The pressure is varied until the density of ZnO (wurtzite) comes to 5.83 g/cm³, within 0.03 g/cm³. The runs use PBE in VASP. The available settings are 0, 5, 10 and 20 GPa, and no others can be run.

Starting at 0 GPa, the calculation gives 5.44 g/cm³. So far the result is too low. It is known that pressure raises the density. This points to 5 GPa as the next setting, which gives 5.64 g/cm³. A straight line through the last two points crosses the target at about 9.8 GPa. Of the available settings, 10 GPa is nearest. It gives 5.82 g/cm³. This result is close enough to the target, so no further run is needed.